Finding the pressure that gives LiNbO3 (R-3c) a set band gap

We want the pressure at which the band gap of LiNbO3 (R-3c) reaches 2.73 eV, within 0.01 eV. PBEsol calculations in ABINIT 10.8.3 answer this. We restrict the search to the settings we can compute, which are 0, 4, 8 and 16 GPa.

At 0 GPa the calculation gives 2.55 eV.

With the first run placed at the extreme end of the range and its result too low, the search could only move in one direction. 4 GPa was therefore tried next, giving 2.63 eV.

Fit a straight line to the last two points. It predicts the target at about 9.0 GPa. At 8 GPa, the nearest setting, we obtain 2.67 eV.

The linear estimate from the last two runs is about 14.0 GPa. The nearest setting we can use is 16 GPa. The result is 2.73 eV.

We are within the tolerance now, and the search stops after four runs.